The question is which strain along [001] under uniaxial stress gives LaMg (CsCl type) a transverse strain of −0.80 %, within a tolerance of 0.08 %. Each step is a calculation with LDA, carried out in VASP 6.6.1. Runs are available at -2, -1, +1 and +2 % and at no other settings.

The search begins at +1 %, where the result is −0.40 %.

So far the result is too high. Physics offers a guide here: a crystal that is stretched in one direction usually shrinks across it. Following that hint, the next run uses +2 % and yields −0.80 %.

That is within the tolerance, so the search ends there, after two runs.